**Setting the biaxial strain in the (010) plane to match a wanted density for SrCo2O3 (Cmmm)**

We want to find the biaxial strain in the (010) plane at which SrCo2O3 (Cmmm) has a density of 5.165 g/cm³, give or take 0.010 g/cm³. The runs use PBE in VASP 6.6.1. The settings available for a run are -1.6, -0.8, 0, +0.8 and +1.6 %, and nothing in between.

The first run, at 0 %, gives 5.226 g/cm³.

The current result is too high. It is known that stretching a crystal usually lowers its density, so the search continues with +1.6 %. This gives 5.114 g/cm³.

Drawing a straight line through the last two points puts the target near +0.87 %. We run at +0.8 %, the closest setting we can use, and get 5.170 g/cm³.

That is close enough to 5.165 g/cm³, and the search ends after three runs.